We search among 13 films that contain mercury for one with an ionisation energy of 5.0 eV. A difference of 0.1 eV is allowed. Each candidate is calculated in turn with PBE in GPAW 26.7.0. The mean nearest-neighbour distance of every candidate is known from earlier calculations. Here they are.

| candidate | crystal structure | film | mean nearest-neighbour distance (Å) |
|---|---|---|---|
| CdHg2Te2S(11-20) | P3m1 | 4.5 Å | 2.65 |
| ZnHgS2(11-20) | R3m | 8.1 Å | 2.37 |
| HgCdTe2(11-20) | P3m1 | 9.4 Å | 2.81 |
| ZnHg2Te3(010) | Imm2 | 13.7 Å | 2.73 |
| ZnHgTeSe(11-20) | R3m | 8.8 Å | 2.57 |
| CdHgTeS(11-20) | R3m | 4.4 Å | 2.57 |
| ZnHgSeS(11-20) | R3m | 8.3 Å | 2.40 |
| Hg2SeS(11-20) | P3m1 | 6.5 Å | 2.56 |
| HgAs2O6(11-20) | P-31m | 7.4 Å | 1.84 |
| Cd2HgSeS2(11-20) | P3m1 | 4.3 Å | 2.51 |
| HgTe(110) | zinc blende | 11.7 Å | 2.83 |
| CdHgSeS(11-20) | – | 9 Å, S at the surface | 2.54 |
| HgSe(10-10) | P3_221 | 8.7 Å | 2.52 |

Among films that contain mercury, a larger mean nearest-neighbour distance mostly goes with a lower ionisation energy. Earlier results show this. It guides our choice. The first candidate is ZnHgTeSe(11-20). Its ionisation energy comes out as 5.3 eV. This lies above the target. So we move to a larger mean nearest-neighbour distance. ZnHg2Te3(010) has 2.73 Å and gives 5.0 eV. It is within the tolerance, so the search ends with this crystal.